### Solution: tuning the lattice parameter b of Si2Ge5Sn (Cm) through the share of Ge replaced by In

I want the share of Ge replaced by In at which Si2Ge5Sn (Cm) has a lattice parameter b of 8.4107 Å, to within 0.0100 Å. To find it, I run PBE calculations in GPAW. Only the following settings can be computed: 0, 5, 10 and 20 %.

At 10 % I obtain 8.2972 Å. Too low. I need a second run to see which way to move, and at 0 % I obtain 8.2009 Å. A linear estimate from the last two runs puts the target at about 21.8 %. I use the nearest setting, 20 %, and obtain 8.4056 Å. This satisfies the tolerance, so no further run is needed.